# Screening crystals of three elements for a chosen bulk modulus

Of 13 crystals of three elements, one was sought with a bulk modulus of 121.6 GPa, within 6.0 GPa. The bulk modulus was calculated candidate by candidate, using MACE-MPA-0+D3(BJ) in MACE. Earlier calculations had given the mean nearest-neighbour distance for every candidate. These values are listed below.

```
candidate	structure	mean nearest-neighbour distance (Å)
NaLiS2	P-6m2	2.4274
Ga4Te3S	Cm	2.4997
WMoS4	P-6m2	2.4089
ScAlO3	R3c	1.9153
HfSn4S10	C2/m	2.5624
Sc2CdO4	spinel	2.1312
ZnSnO3	C2/m	1.9734
P8Se11O	P1	2.2110
Si7SnC8	P3m1	1.9002
LuYO3	R32	2.2040
CaBeO4	P2_1/c	1.6978
AlGa5Sb6	C222	2.6506
CuAgSe	Cmcm	2.4479
```

Among crystals of three elements, a larger mean nearest-neighbour distance had mostly gone with a lower bulk modulus in earlier results. The search was steered by this.

First candidate: P8Se11O. Its bulk modulus came out as 18.4 GPa. To bring the value up toward the target, a smaller mean nearest-neighbour distance was tried: CaBeO4, at 1.6978 Å, which gave 117.8 GPa. CaBeO4 met the target with 117.8 GPa, after two runs.